The minimum direct gap was to come to 1.652 eV, within 0.100 eV, for one of 14 crystals of space group R3m. The candidates were calculated singly with r2SCAN+D3(BJ) in the unnamed code.

Each candidate's mean nearest-neighbour distance, known from previous calculations, is shown in the table below.

```
candidate    mean nearest-neighbour distance (Å)
Cd5Te2Se2S                                2.6592
AlGa3InAs5                                2.4569
WSe2                                      2.5284
MgGaInO4                                  1.9773
K4CdAsP                                   2.9270
InTe                                      2.8131
BiSbTe2S                                  2.9608
InSbTe2Se                                 2.9187
ZnCdSeS                                   2.4424
Al4GaSb5                                  2.6556
WS2                                       2.4042
Cs4CdAsP                                  3.1122
ZnS                                       2.3213
Sc3ZnGaCdO8                               2.0321
```

Previous results for crystals of space group R3m indicated that the minimum direct gap mostly fell as the mean nearest-neighbour distance rose, those with a larger mean nearest-neighbour distance having a smaller minimum direct gap. The search followed this.

The first candidate was InSbTe2Se, with a minimum direct gap of 0.461 eV.

Since the value fell short of the target, WSe2, with its smaller mean nearest-neighbour distance of 2.5284 Å, was taken next, giving 1.705 eV.

This was the crystal that was sought, and the search stopped after two runs.